To find a crystal with a maximum zone-centre phonon frequency without LO shift of 85.3 cm⁻¹ (tolerance 20.0 cm⁻¹) among 12 crystals that contain thorium, we calculated candidates individually with PBEsol in the unnamed code. The volume per atom of each candidate, known from earlier calculations, is listed in the following table.

| candidate | volume per atom (Å³) |
|---|---|
| ThIr2Si2 (P4/nmm) | 17.0 |
| ThRu2Pb2 (I4/mmm) | 22.4 |
| ThGd (CsCl type) | 30.3 |
| ThHf2O6 (C2/m) | 14.3 |
| ThAl8Ni4 (I4/mmm) | 14.5 |
| ThAu (Cmcm) | 25.1 |
| ThRh2Si2 (I4/mmm) | 16.7 |
| ThSe (rock salt) | 25.3 |
| ThCdIr (P-62m) | 21.7 |
| ThO2 (rutile) | 16.9 |
| ThPt2Ge2 (I4/mmm) | 18.8 |
| ThTe (rock salt) | 30.4 |

Among crystals that contain thorium, a larger volume per atom has mostly gone with a lower maximum zone-centre phonon frequency without LO shift in earlier results. The search was guided by this relation.

We began with ThAu, whose maximum zone-centre phonon frequency without LO shift comes out as 133.5 cm⁻¹.

With the value above the target, we turned to ThGd, whose volume per atom is larger at 30.3 Å³, giving 97.9 cm⁻¹.

No other candidates were needed, because this crystal meets the target of 85.3 cm⁻¹ within the tolerance.